Which of 17 crystals that contain niobium has a Debye temperature of 397.15 K, give or take 10.00 K? To answer this, we calculate the Debye temperature of one candidate after another, using MACE-MPA-0 in MACE.

The following table shows the known mean atomic mass of all candidates.

| candidate | mean atomic mass (u) |
|---|---|
| LuYNb2O8 (P1) | 48 |
| TaNbCN (P-6) | 75 |
| Hf5NbN6 (C2/m) | 89 |
| TiTaNb2O8 (Pmmm) | 45 |
| NbO2 (P4_2/mnm) | 42 |
| NbAlFe2 (Heusler) | 58 |
| Ba2NbBiO6 (Fm-3m) | 67 |
| Zr2Hf2NbO10 (R-3m) | 53 |
| NbVCN (P3m1) | 42 |
| NbMnN (I-4m2) | 54 |
| Sc2TaNbO8 (Pnc2) | 41 |
| HfNb2CN2 (P3m1) | 67 |
| HfTa2NbN4 (P2/m) | 86 |
| HfNb2VN4 (Pmm2) | 59 |
| HfNbSi (Pnma) | 100 |
| Ta5NbN3 (Cm) | 116 |
| NbSi2GeO8 (Pm) | 29 |

Earlier results for crystals that contain niobium show that those with a higher mean atomic mass mostly have a lower Debye temperature, and we use this to guide the choice of candidates.

We begin the search with HfNb2CN2, obtaining a Debye temperature of 529.16 K.

Too high. A crystal with a higher mean atomic mass should bring us closer, so we try Hf5NbN6 with 89 u, which gives 447.91 K.

A straight line through the last two results puts the target at a mean atomic mass of about 103 u. Nearest remaining: HfNbSi (100 u), which gives 398.85 K.

The search among the crystals is complete, since this one meets the target of 397.15 K.